**Searching films that contain gallium for a target surface energy**

Which of 13 films that contain gallium has a surface energy of 0.951 J/m², within 0.100 J/m²? We calculate the surface energy one candidate at a time with PET-OMAD-S in UPET.

Below is the mean nearest-neighbour distance of each candidate, as found in earlier calculations.

```
candidate         crystal structure    film  mean nearest-neighbour distance (Å)
GaAs(001)                      Pa-3  10.6 Å                                 2.41
AlGa2N3(10-10)                P-3m1   5.2 Å                                 1.88
Ga2In3P5(100)                 I-4m2   8.0 Å                                 2.43
Al4GaAs4P(11-20)                R3m   4.0 Å                                 2.38
Al3GaO6(11-20)                  R-3   9.7 Å                                 1.82
Ga2InP3(10-10)               P6_3mc   6.8 Å                                 2.35
Al2Ga2InAs5(100)              I-4m2   4.1 Å                                 2.43
GaCuSe2(110)                  I-42d   5.9 Å                                 2.35
Al2GaP3(010)                   Imm2   5.8 Å                                 2.34
GaInSb2(11-20)                  R3m   6.8 Å                                 2.69
Al2Ga3As5(11-20)                R3m   4.1 Å                                 2.41
Al4GaAs2P3(100)                Imm2   5.9 Å                                 2.36
MgGa2SiN4(100)                I-42m   6.8 Å                                 1.82
```

In earlier results for films that contain gallium, the ones whose mean nearest-neighbour distance is larger mostly have a surface energy that is lower, so the mean nearest-neighbour distance is a useful guide here. The search begins with Ga2In3P5(100). Its surface energy is 0.737 J/m². Below the target. Al4GaAs2P3(100) has a smaller mean nearest-neighbour distance, 2.36 Å, and gives 0.924 J/m². This is the crystal we were looking for, so the search stops here.